# Choosing the pressure that gives YNbO4 (P-4m2) a wanted lattice parameter c

We look for the pressure at which YNbO4 (P-4m2) has a lattice parameter c of 5.2529 Å. A deviation of up to 0.0080 Å is accepted. The calculations use MACE-MPA-0 in MACE. The available settings are limited to 0, 4, 8 and 12 GPa.

The first setting tried is 0 GPa. The calculation gives 5.4057 Å. The last value was too high. It is known that pressure usually shortens the lattice parameters. We therefore try 8 GPa. With this setting the result is 5.2921 Å. By a linear estimate, the target lies at about 10.8 GPa. We take the nearest available setting, 12 GPa. The result is 5.2496 Å. The result lies within the tolerance. The search took three runs in total.